The density of AlW3 (Immm) is to reach 15.224 g/cm³, within 0.010 g/cm³, by choice of the strain along [001] under uniaxial stress. Runs use PBE in CP2K. Calculations can be run at 0, +1.2, +2.4 and +3.6 % only.

At 0 % the result is 15.288 g/cm³. The current value is too high. It is known that stretching a crystal usually lowers its density. The next setting is therefore +2.4 %, giving 15.146 g/cm³. A linear estimate through the last two results gives about +1.1 %. Nearest available is +1.2 %: 15.219 g/cm³. That is close enough to the target, so the search stops here.